Search over share of Sn replaced by Zr for GeSn3O8 (P2/m). Target density: 5.50 g/cm³ ± 0.06 g/cm³. Method PBEsol, program VASP. Runs are possible only at 0, 33.3, 66.7 and 100 %.

Starting at 33.3 %: 6.28 g/cm³. Result too high, direction unknown. At 100 %: 5.50 g/cm³. This is within tolerance of the target, so the search ends.